Adjusting pressure to reach a target lattice parameter a in CeO2 (fluorite)

Using PBEsol in VASP 6.6.1, runs on CeO2 (fluorite) are made at several values of pressure until the lattice parameter a comes to 5.3158 Å, within 0.0040 Å. The accessible settings are limited to 0, 2.5, 5 and 10 GPa, and the answer is therefore confined to these values.

The series began at 0 GPa, with a result of 5.3977 Å. Since the value so far is too high and pressure usually shortens the lattice parameters, the search continued with 5 GPa. This run gave 5.3539 Å. The last two results, joined by a straight line, indicate roughly 9.3 GPa. At 10 GPa, the closest setting, the result was 5.3144 Å. This result falls within the accepted tolerance around the target of 5.3158 Å. No further setting was tested.